Among 9 crystals of space group I4mm, we looked for a crystal whose effective hole mass came to 1.42 mₑ, to within 0.04 mₑ, running PBE in VASP 6.6.1 for one candidate at a time. Earlier calculations had already given us the minimum direct gap of all the candidates. They are listed here.

| candidate | minimum direct gap (eV) |
|---|---|
| Sc2AlGa2N5 | 0.38 |
| Cs2InBiBrCl5 | 1.42 |
| YScAlN3 | 0.59 |
| ZrTiGe2O6 | 2.82 |
| Ti2GePbO6 | 2.57 |
| Sr2CaTi2O7 | 2.18 |
| Sr2CaZr2O7 | 3.41 |
| Y2AlGa2N5 | 0.45 |
| Sr2CaHf2O7 | 3.88 |

Earlier results for crystals of space group I4mm showed that those with a larger minimum direct gap mostly had a larger effective hole mass. We used that to guide the choice. We picked Sc2AlGa2N5 to start with, and it came out at 0.37 mₑ. With the result below the target, we chose Sr2CaZr2O7, which had a larger minimum direct gap at 3.41 eV, and got 1.40 mₑ. So this was the crystal we had been looking for.